Screening crystals of 5 elements for a target band gap

The 11 crystals of 5 elements are searched for a band gap of 2.6 eV, within 0.2 eV, by calculating one candidate at a time with PBEsol in VASP 6.6.1. Known mean atomic mass of the candidates:

```
candidate       structure  mean atomic mass (u)
Hf4TiTaNb2Si8        Cmmm                    85
KLi3Tl2I3Br3           Cm                    91
Zn4Si2GeSnO12          R3                    35
LaLu5ScAlO12           Cm                    64
HfIn2Cu2SnO8         Imm2                    56
AlGaIn4Sb4As2          Cm                    99
RbCaCO3F            P-6m2                    29
Al2GaBSb2As2           Cm                    66
Na2ZrAlBO6            R3m                    25
NaLi2Lu3Rh3Sb3       Imm2                   103
Li4TaNb2BiO12          C2                    40
```

For crystals of 5 elements, earlier results link a higher mean atomic mass mostly to a smaller band gap. The search uses this to choose candidates.

Starting with Al2GaBSb2As2 gives 0.2 eV.

Since the value is too low, the search moves to a lower mean atomic mass: Na2ZrAlBO6 (25 u), giving 3.1 eV.

Too high. Next is Zn4Si2GeSnO12, whose mean atomic mass is higher at 35 u, giving 2.6 eV.

The value falls inside the tolerance, so the search stops with this crystal.